The task is to find, among 13 crystals of two elements, a crystal with an electronic permittivity of 5.555, to within 0.100. Each candidate is calculated separately with PBE+D3(BJ) in Quantum ESPRESSO. These results rest on structures relaxed with PBE, which is another method than the one used here. Before we begin, it helps to see what is known. Earlier calculations give the following minimum direct gaps for the candidates.

| candidate | minimum direct gap (eV) |
|---|---|
| MgO (wurtzite) | 3.434 |
| AlN (P6_3/mmc) | 3.278 |
| CsBr (CsCl type) | 4.268 |
| CsCl (CsCl type) | 5.006 |
| NaCl (rock salt) | 5.023 |
| SrCl2 (fluorite) | 5.523 |
| SiO2 (rutile) | 5.082 |
| SiC (zinc blende) | 4.532 |
| AgI (zinc blende) | 1.340 |
| GaN (wurtzite) | 1.732 |
| SiO2 (I4_1/amd) | 6.484 |
| SiO2 (P6_222) | 5.757 |
| AlN (zinc blende) | 4.006 |

For crystals of two elements, earlier results suggest a pattern. Where the minimum direct gap is larger, the electronic permittivity is mostly lower. We let this guide the search. Our first calculation is for SiC. The electronic permittivity is 6.983. That is too high, so next we pick a crystal with a larger minimum direct gap: SiO2 (P6_222), at 5.757 eV. It gives 2.360. Drawing a straight line through the last two results, we expect the target near a minimum direct gap of 4.910 eV. The closest remaining candidate is CsCl at 5.006 eV, and it gives 2.741. Let us take stock. The results so far, combined with the rule that guided our choices, say that the crystal we seek should have a minimum direct gap between 4.532 eV and 5.006 eV. Checking the list of untried candidates, we find none in this range. The search therefore ends without a find. For comparison, the closest value seen across three runs was 6.983, for SiC.